The search covers 13 crystals of space group P4/mmm that contain nickel. For each candidate, Quantum ESPRESSO 7.5 calculates the maximum atomic spin moment with r2SCAN. The target is 3.705 μB, with a tolerance of 0.070 μB. The structures used here come from a prior relaxation with PBEsol.

The following table lists the density of states near the Fermi level of each candidate. These values come from earlier calculations.

| candidate | DOS within 0.2 eV of the Fermi level (states/eV per atom) |
|---|---|
| Co2NiPt | 0.78 |
| Fe6NiPt | 0.58 |
| Fe6NiPd | 0.63 |
| Mn2NiPt | 0.32 |
| Mn3NiP | 0.51 |
| Co2NiAg | 0.98 |
| Mn3NiN | 0.70 |
| MnFeNi6 | 0.49 |
| Fe2NiPt | 0.58 |
| MnNi6Pt | 1.05 |
| AlNi6Cu | 0.82 |
| Co2NiIr | 0.74 |
| MnFe5Co2Ni2 | 0.79 |

Earlier results cover crystals of space group P4/mmm that contain nickel. They show that a higher density of states near the Fermi level mostly comes with a smaller maximum atomic spin moment. The workflow uses this to pick candidates. The search starts with Co2NiPt. The result is 2.136 μB. Since the value is too low, the next crystal needs a lower density of states near the Fermi level. MnFeNi6 has a density of states near the Fermi level of 0.49 states/eV per atom. Its calculated value is 3.677 μB. This is the crystal the search was looking for. It was found after two runs.